Using LAK in VASP, we searched for the strain along [001] under uniaxial stress at which the band gap of Mg2Cd2Te3Se (Cm) came to 1.941 eV, within 0.006 eV. Before these calculations, all structures had been relaxed with r2SCAN. Because runs were possible at -1.6, -0.8, 0, +0.8 and +1.6 % only, the search was restricted to this set of settings.

The first setting tried was -1.6 %, and the result was 1.983 eV. Since the first run had been at the end of the available settings and its value was too high, the remaining candidates all lay on one side. Running 0 % next gave 1.952 eV.

A straight line through the last two runs reached the target at about +0.57 %. The nearest available setting was +0.8 %, which gave 1.924 eV. The search ended without a suitable setting. The target of 1.941 eV lay between the results for 0 % and +0.8 %, which are neighbouring settings, but neither result was within the tolerance. The closer one was 0 %, with 1.952 eV, and a straight line between the two results reached the target at about +0.31 %.